# Finding the pressure at which SeSI4 (Cmmm) reaches a target minimum direct gap

To answer at which pressure the minimum direct gap of SeSI4 (Cmmm) reaches 2.092 eV within 0.009 eV, runs with PBE0@PBE in GPAW 26.7.0 are carried out. The crystal structures had been relaxed beforehand with rev-vdW-DF2. Only the settings 0, 0.5, 1 and 2 GPa were available for the runs.

With 0 GPa as the first setting, the result is 2.183 eV. A value that is too high at an end of the range leaves just one direction to go. So the search moves to 0.5 GPa. This run gives 2.139 eV. A straight line through the last two runs reaches the target at about 1.03 GPa. The nearest available setting is 1 GPa, and it gives 2.094 eV. Here the tolerance is met, and the search stops after three runs in total.

All of the runs described so far are summarised below, in the sequence in which they were performed.

| pressure (GPa) | minimum direct gap (eV) |
|---|---|
| 0 | 2.183 |
| 0.5 | 2.139 |
| 1 | 2.094 |